Which of 10 crystals that contain germanium has a longitudinal speed of sound of 5.0 km/s, within 0.1 km/s? To find out, the longitudinal speed of sound was calculated for one candidate after another with PET-OMat-S in UPET.

The mean atomic mass was already available for all the candidates and is listed below.

\begin{tabular}{lr}
\hline
candidate & mean atomic mass (u) \\
\hline
Ni2SiGe (P2\_1/m) & 54.53 \\
Ti3Pd3Si2Ge (P-62m) & 65.74 \\
Si2GeSnC2 (Imm2) & 45.26 \\
Al3Mo3SiGe2 (C2) & 60.24 \\
ZnGeN2 (I-42d) & 41.51 \\
MnRu3Ge4 (R3) & 81.08 \\
NiGeTeS (R3m) & 72.75 \\
CoPtSiGe (Pm) & 88.68 \\
Si4GeSn (P3m1) & 50.61 \\
Mg2SiGeO6 (R3) & 24.53 \\
\hline
\end{tabular}

In earlier results for crystals that contain germanium, the mean atomic mass and the longitudinal speed of sound mostly move in opposite directions, with a higher mean atomic mass going with a lower longitudinal speed of sound, and this guided the choice.

1. The first candidate is Si4GeSn, and its longitudinal speed of sound comes out as 6.0 km/s.
2. Since the result is too high, I moved to Ti3Pd3Si2Ge, whose mean atomic mass is higher at 65.74 u, and this gives 5.8 km/s.
3. The value is above the target, so the next candidate has a higher mean atomic mass. This is MnRu3Ge4 (81.08 u), which gives 5.0 km/s.

As this falls within the tolerance, this crystal is the one sought, and no further crystals were examined.